We want the thickness of a film with (110) faces that brings the density of states near the Fermi level of Mo (bcc) to 0.976 states/eV per atom, with a tolerance of 0.010 states/eV per atom. To find it, we run calculations with PBE in VASP 6.6.1 at several settings. For this exercise, a calculation can be done at 4.5, 8.9, 13.4 and 17.9 Å, but not in between or beyond these values.

At 4.5 Å, the first calculation gives 1.064 states/eV per atom.

We began at one end of the range and got a value above the target. The search can only continue in one direction now. Trying 8.9 Å gives 0.970 states/eV per atom.

This meets the target of 0.976 states/eV per atom within the tolerance, which took two runs in all.